This section determines the thickness of a film with (110) faces that brings the minimum direct gap of InSb (zinc blende) to 0.22 eV, to within 0.05 eV, using PBE as implemented in VASP. Calculations are available only at the settings 4.7, 9.4, 14.1 and 18.8 Å.

At 9.4 Å, the first calculation yields 0.70 eV. A second point is needed, as the value is too high but one run cannot show which way to go. At 14.1 Å, the result is 0.40 eV. The value moved toward the target without reaching it. Continuing in the same direction, a run at 18.8 Å gives 0.25 eV. Since this value is within the tolerance of the target value, no further runs are needed.

All of the runs described so far are collected in the following table in the order in which they were made.

```
thickness (Å)  minimum direct gap (eV)
9.4                               0.70
14.1                              0.40
18.8                              0.25
```